Among 14 crystals of space group I-4 that contain sulfur, we seek one with a density of 3.054 g/cm³ to within 0.100 g/cm³, calculating the density with LDA in VASP for one candidate at a time.

For each candidate, the mean atomic mass is available in advance and is shown below.

```
candidate   mean atomic mass (u)
ZnAlBS4                       33
ZnAlInS4                      48
NaAg2PS4                      50
BeSO4                         18
ZnAg2GeS4                     60
BiPS4                         61
TiSnS4                        49
Al2CdS4                       42
ZnCu2PbS4                     66
MgSO4                         20
AgAuHgSiS4                    83
ZnAlGaS4                      41
Ga2CdS4                       54
Sc2CdS4                       47
```

Earlier results for crystals of space group I-4 that contain sulfur indicate that those with a higher mean atomic mass mostly also have a higher density, and this trend guides the choice of candidates. For the first candidate, ZnAlInS4, the calculated density is 3.785 g/cm³. The result is above the target, so ZnAlGaS4, with a lower mean atomic mass of 41 u, is calculated next and gives 3.486 g/cm³. Joining the two most recent results with a straight line indicates a mean atomic mass of roughly 31 u. ZnAlBS4, at 33 u, is the closest remaining choice and returns 3.070 g/cm³. Agreement with 3.054 g/cm³ is achieved within the tolerance, identifying this crystal as the one sought.